# Which of the crystals of space group P3m1 that contain carbon has the wanted mean nearest-neighbour distance

The search covers 14 crystals of space group P3m1 that contain carbon. The goal is a mean nearest-neighbour distance of 2.16 Å, within 0.02 Å. Each candidate is calculated in turn with rev-vdW-DF2 in Quantum ESPRESSO.

The candidates and their known mean atomic mass are as follows:

| candidate | mean atomic mass (u) |
|---|---|
| GePb2C | 124.76 |
| Zr2Ge2SnC | 76.40 |
| SiC | 20.05 |
| TaSi5Ge3C3 | 47.94 |
| Si3GeSnC3 | 38.95 |
| Ge5PbC2 | 74.30 |
| Ge2Sn3Pb3C4 | 97.59 |
| Ge5SnC2 | 63.24 |
| Ti2Ge2SnC | 61.95 |
| Si5GeC4 | 26.11 |
| Ta2Si4Ge3C3 | 60.68 |
| Hf2Ge2SnC | 105.49 |
| SiGe5C2 | 51.91 |
| Si3GeC2 | 30.15 |

Among crystals of space group P3m1 that contain carbon, those with a higher mean atomic mass mostly have a larger mean nearest-neighbour distance. Earlier results show this. The search uses it.

The first candidate is Zr2Ge2SnC. Its mean nearest-neighbour distance comes out at 2.44 Å. Since this exceeds the target, the search moves to a lower mean atomic mass. Si3GeSnC3 has 38.95 u and gives 2.01 Å. By a straight line through the last two results, the target lies near a mean atomic mass of 52.01 u. SiGe5C2 comes closest among the rest (51.91 u) and gives 2.17 Å. Its value meets the target of 2.16 Å. This is the crystal that was looked for.